Which of 8 crystals that contain antimony has a mean nearest-neighbour distance of 2.5904 Å, within 0.0200 Å? Candidates were calculated one at a time with PBEsol in VASP. The table below lists the known mean atomic mass of each candidate.

```
candidate,structure,mean atomic mass (u)
Sn2Sb2Se5,Cm,97.3
Zn3SbN,Pm-3m,66.4
B3SbO6,C2,25.0
Ga5Sb3P2,Imm2,77.6
Ni6SbSe2,I4mm,70.2
GaIn2SbN2,P3m1,74.9
Mn2NiPdSb2,R3m,86.4
Al4SbAs3,Pmm2,56.8
```

The choice was guided by earlier results for crystals that contain antimony, in which a higher mean atomic mass mostly went with a larger mean nearest-neighbour distance.

The calculation for Ga5Sb3P2, taken first, gave 2.4479 Å. The result was too low. Next came Mn2NiPdSb2, with a higher mean atomic mass of 86.4 u, which gave 2.5336 Å. Drawing a straight line through the last two results gave a mean atomic mass of about 92.2 u. Sn2Sb2Se5, at 97.3 u, was closest among those left and gave 2.7776 Å. Search stopped after three runs. The results and the guiding rule placed the mean atomic mass of the wanted crystal between 86.4 u and 97.3 u. No candidate left untried had a mean atomic mass in that interval. Closest result: Mn2NiPdSb2, with 2.5336 Å.